Here the question is which of 10 crystals of space group Pmmm has a Fermi velocity of 2.87 ×10⁵ m/s, within 0.07 ×10⁵ m/s. To answer it, I calculate the Fermi velocity with PBEsol in VASP, one crystal at a time. Earlier calculations give the volume per atom of each candidate, listed in the table below.

| candidate | volume per atom (Å³) |
|---|---|
| TiTaSi2 | 14.816 |
| TaCoNiIr | 12.821 |
| MnCo2Pt | 11.542 |
| NbCoNiIr | 12.788 |
| Ru3W | 13.977 |
| Co2CuPt | 11.959 |
| AlFePdRh | 13.361 |
| HfRu2W | 15.553 |
| TiPdSi2 | 13.827 |
| NiCuAgPt | 13.285 |

I choose the next candidate using a trend from earlier results: in crystals of space group Pmmm, a larger volume per atom mostly comes with a higher Fermi velocity. For Co2CuPt, the first crystal I calculate, the result is 2.71 ×10⁵ m/s. The value falls short of the target, so I move to NbCoNiIr, whose volume per atom of 12.788 Å³ is larger. The calculation gives 2.85 ×10⁵ m/s. So this is the crystal the search was after, and I stop here.